### Choosing one of the crystals of the CsCl type by its heat capacity at 300 K

In this part I wanted to find out which of 14 crystals of the CsCl type has a heat capacity at 300 K of 24.03 J/(K·mol of atoms), within 0.09 J/(K·mol of atoms). I calculated the heat capacity at 300 K for one candidate at a time with PBEsol in VASP 6.6.1.

I started from earlier calculations of the volume per atom, which I collected for all candidates in this table:

| candidate | volume per atom (Å³) |
|---|---|
| HfOs | 16.7 |
| RbCl | 29.4 |
| WMo | 15.5 |
| CaPd | 20.9 |
| YAg | 23.0 |
| CaCd | 26.9 |
| BaCd | 35.7 |
| LiAg | 15.0 |
| SrHg | 30.2 |
| CrMo | 13.3 |
| SrTl | 32.6 |
| LuZn | 20.3 |
| SrCd | 31.6 |
| LuAu | 20.9 |

I chose the next candidate based on earlier results for crystals of the CsCl type, where a larger volume per atom usually comes with a higher heat capacity at 300 K.

The first candidate I calculated was CaCd, and its heat capacity at 300 K came out as 25.38 J/(K·mol of atoms). To bring the result down, I went to HfOs, which has a smaller volume per atom (16.7 Å³). Its result was 24.22 J/(K·mol of atoms). I drew a straight line through my last two results, which reaches the target at a volume per atom of roughly 15.0 Å³. I therefore chose LiAg, whose volume per atom is 15.0 Å³, and got 23.68 J/(K·mol of atoms). Using the last two results for a linear estimate, I expected the target at a volume per atom of about 16.1 Å³. Among the remaining crystals, WMo with 15.5 Å³ was the nearest, and its result was 23.85 J/(K·mol of atoms). In the end, the search gave no crystal in the range I needed. My results and the search rule placed the wanted volume per atom between 15.5 Å³ and 16.7 Å³, and none of the candidates still open to me has a value there. The nearest result I obtained belongs to WMo, with 23.85 J/(K·mol of atoms).